What we want is the pressure at which Si2Ge3Sn3 (P3m1) has a density of 4.81 g/cm³, give or take 0.03 g/cm³. To find it, we run PBE calculations in VASP. Our options for the calculation are 0, 1.5, 3 and 6 GPa. Any answer has to be one of these.

The first run, at 1.5 GPa, gives 4.93 g/cm³. So far the result is too high. We know that pressure raises the density. That points us to 0 GPa, which comes out at 4.79 g/cm³. So 0 GPa is our answer, with 4.79 g/cm³, found in two runs. Between the runs, an interpolation puts exactly 4.81 g/cm³ at about 0.21 GPa.